For LaAlO3 (cubic perovskite), the question is which strain along [111] under uniaxial stress brings the density to 6.488 g/cm³, within 0.007 g/cm³. Runs with r2SCAN in VASP 6.6.1 settle it. Only a discrete set of settings can be examined here, namely -1.6, -0.8, 0, +0.8 and +1.6 %.

We begin at 0 % and obtain 6.556 g/cm³. It helps here to recall that stretching a crystal usually lowers its density. The value obtained so far is too high, so the next run uses +0.8 %, on the side this indicates, and yields 6.523 g/cm³. Drawing a straight line through the last two results, we expect the target at about +1.65 %. The closest setting we can use is +1.6 %. It gives 6.490 g/cm³. This lies within the tolerance of the target, so the search ends after three runs.